This section identifies which of 15 crystals that contain nitrogen reaches a shear modulus of 38.5 GPa to within 6.0 GPa. Each candidate is calculated in turn with PET-MAD-S 1.6 in UPET.

Earlier calculations give the formation energy for every candidate, as listed in the following table.

| candidate | structure | formation energy (eV/atom) |
|---|---|---|
| TaNbN | P4/nmm | -0.862 |
| Zr4AlN3 | P6_3/mmc | -1.604 |
| Y2Sc3InN6 | Pm | -1.667 |
| AlIn4As3N2 | C2 | -0.303 |
| Y4GaN5 | R-3m | -1.591 |
| ZrHf3N4 | I4/mmm | -1.928 |
| ZrHfN2 | Fdd2 | -1.950 |
| ZrHf2NbN4 | P-6m2 | -1.795 |
| Y2Sc3Al2InN8 | Pm | -1.574 |
| HfNb3N4 | P-6m2 | -1.490 |
| HfTaW2N4 | Cm | -0.940 |
| Al2GaAsN2 | I-4m2 | -0.683 |
| Nb4Al2CN | P-3m1 | -0.702 |
| AlIn2Sb2N | I-4m2 | 0.040 |
| GeSn2N4 | P2_1/m | 0.105 |

Earlier results for crystals that contain nitrogen show that those with a higher formation energy mostly have a lower shear modulus. This guides the choice of candidates.

The calculation begins with HfNb3N4 and yields 181.9 GPa. This is above the target, so a crystal with a higher formation energy is next: AlIn2Sb2N, with 0.040 eV/atom. It gives 25.1 GPa. To raise the result, we select AlIn4As3N2, with a lower formation energy of -0.303 eV/atom. Its value is 40.5 GPa. This crystal meets the target, and no further candidates are examined.